Locating the biaxial strain in the (0001) plane at which ZrMnO3 (R3c) reaches a set mean nearest-neighbour distance

The task is to find the biaxial strain in the (0001) plane that puts the mean nearest-neighbour distance of ZrMnO3 (R3c) at 2.102 Å, with a tolerance of 0.001 Å. We calculate with rigid-ion Morse, using LAMMPS. The available settings are -0.75, 0, +0.75 and +1.5 %. There are no runs at any other setting.

Starting point: -0.75 %, which gives 2.091 Å.
Current value: too low. The physics says that stretching a crystal usually moves its atoms apart, so the next setting is +0.75 %, and it yields 2.102 Å.
That is close enough to 2.102 Å, within the tolerance, so the search ends after two runs.